**Locating the biaxial strain in the (001) plane at which BaTiO3 (cubic perovskite) attains a required strain normal to the plane**

To identify the biaxial strain in the (001) plane giving a strain normal to the plane of -0.92 % (tolerance 0.10 %) for BaTiO3 (cubic perovskite), we performed PBEsol calculations in GPAW 26.7.0 at several settings. Runs are available at -1.5, -0.75, +0.75 and +1.5 % and at no other settings.

The first run, at +0.75 %, gives -0.51 %.

The current value is too high. As a crystal that is stretched in a plane usually gets thinner across it, the appropriate next setting is +1.5 %, and this yields -0.99 %.

With the target of -0.92 % now matched within the tolerance, the search ends after two runs.

Exactly -0.92 % would be expected near +1.391 %, as estimated by interpolation between the runs.